# Screening crystals of space group P-4m2 for a target minimum direct gap

Among 10 crystals of space group P-4m2, one with a minimum direct gap of 0.623 eV (tolerance 0.080 eV) is sought. The minimum direct gap is calculated candidate by candidate using RPBE in GPAW. These calculations start from structures that had already been relaxed with PBE.

The candidates are listed below with their mean atomic mass, which is already known.

```
candidate,mean atomic mass (u)
Mg4Te3S,64
Cs2Sn2Br3Cl3,85
GaInP2,62
Cs2Pb2Br3Cl3,103
Ca2PbP2,70
Cd4Te3S,108
Cs2Ge2Br3Cl3,76
Zr3HfO8,48
GaAlN2,31
TaBiO4,76
```

Among crystals of space group P-4m2, a higher mean atomic mass has mostly gone with a smaller minimum direct gap in earlier results. The search uses this to pick the next candidate.

The first candidate is GaAlN2, with a minimum direct gap of 2.744 eV. The value is above the target. The next candidate has a higher mean atomic mass: Cs2Ge2Br3Cl3, at 76 u, which gives 0.935 eV. On a linear estimate, the target corresponds to a mean atomic mass near 84 u. Among the remaining crystals Cs2Sn2Br3Cl3 is closest, at 85 u, and its result is 0.883 eV. Too high, so Cs2Pb2Br3Cl3 is chosen next for its higher mean atomic mass of 103 u. Its result is 2.032 eV. Cs2Pb2Br3Cl3 goes against the expected trend, moving the result away from the target. Other factors besides the mean atomic mass must matter. As the result is too high, the search moves to a higher mean atomic mass, choosing Cd4Te3S (108 u). This gives 0.675 eV. That matches the target of 0.623 eV, and the search stops after five runs.